Screening crystals of space group R3m by maximum zone-centre phonon frequency without LO shift

This exercise looks for a maximum zone-centre phonon frequency without LO shift of 660.05 cm⁻¹, within 20.00 cm⁻¹, among 10 crystals of space group R3m. Candidates are run one after the other with PBEsol+D3 in SIESTA 5.4.2.

Known values of the bulk modulus from earlier calculations are given for all candidates in the table below.

| candidate | bulk modulus (GPa) |
|---|---|
| AlTlAsP | 64.80 |
| SiSnC2 | 167.12 |
| Al2TeSe | 32.20 |
| Mg2Zn3O5 | 140.62 |
| Ga2TeSe | 34.26 |
| AgBiPCl | 64.52 |
| MgGaInSe4 | 50.31 |
| ZnSiN2 | 188.93 |
| ZnCdSe2 | 63.39 |
| CdZnS2 | 77.25 |

For crystals of space group R3m, earlier results link a higher bulk modulus to a higher maximum zone-centre phonon frequency without LO shift in most cases. The choice of candidates follows this rule.

First we calculate ZnCdSe2: the maximum zone-centre phonon frequency without LO shift is 230.77 cm⁻¹. We need a higher value and therefore a higher bulk modulus. The next candidate, SiSnC2 (167.12 GPa), yields 821.69 cm⁻¹. A straight line through the last two results puts the target at a bulk modulus of about 138.75 GPa. Of those left, Mg2Zn3O5 comes nearest (140.62 GPa), and it gives 650.65 cm⁻¹. With this result the target of 660.05 cm⁻¹ is met, and the search among the crystals is complete.